The question is which of 14 crystals of space group P-4m2 has a mean nearest-neighbour distance of 2.052 Å, within 0.030 Å. I calculated the mean nearest-neighbour distance one candidate at a time with LDA in GPAW.

These are the candidates and their mean atomic mass, which I already had.

| candidate | mean atomic mass (u) |
|---|---|
| Al3CuAs2Se2 | 56.53 |
| LuYPt2Sb2 | 149.59 |
| TaAlO4 | 45.32 |
| SiSnC2 | 42.70 |
| Ga2SbN | 68.80 |
| SiGeSn2 | 84.53 |
| SiSn2C | 69.38 |
| WSiGe2 | 89.30 |
| NbAlO4 | 30.65 |
| Zn3HgS4 | 65.62 |
| SiGe2C | 46.34 |
| Cu3PtAs2 | 89.26 |
| B2SbP | 43.59 |
| BSbP2 | 48.63 |

For crystals of space group P-4m2, earlier results show that those with a higher mean atomic mass mostly have a larger mean nearest-neighbour distance, so I used that to guide the choice. The first run, on Zn3HgS4, gives 2.321 Å. With the value too high, the next candidate is NbAlO4, with a lower mean atomic mass (30.65 u). It yields 1.879 Å. A straight line through the last two results puts the target at a mean atomic mass of about 44.34 u. Of the candidates left, B2SbP comes nearest with 43.59 u, and it gives 2.048 Å. So this is the crystal I was looking for.